Among 10 crystals of space group Pm-3m that contain nitrogen, the aim is to find a crystal with a maximum zone-centre phonon frequency without LO shift of 495 cm⁻¹, within 10 cm⁻¹. The calculations use MACE-MPA-0 in MACE 0.3.16 and treat one candidate at a time.

Values of the bulk modulus for all candidates come from earlier calculations and are shown here.

| candidate | bulk modulus (GPa) |
|---|---|
| Sr3PN | 40 |
| Hf3InN4 | 264 |
| ScSn3N4 | 112 |
| Ca3PN | 69 |
| Sc3GaN | 115 |
| TaNb3N4 | 335 |
| TiFe3N | 207 |
| YSc3N | 63 |
| La3ScN | 49 |
| Ba3PN | 37 |

The search is guided by earlier results for crystals of space group Pm-3m that contain nitrogen, in which those with a higher bulk modulus mostly also have a higher maximum zone-centre phonon frequency without LO shift.

The search starts with Ca3PN, which gives a maximum zone-centre phonon frequency without LO shift of 363 cm⁻¹. The result lies below the target. The next candidate therefore has a higher bulk modulus: TiFe3N, at 207 GPa, which gives 494 cm⁻¹. This matches the target of 495 cm⁻¹, so the search stops with this crystal.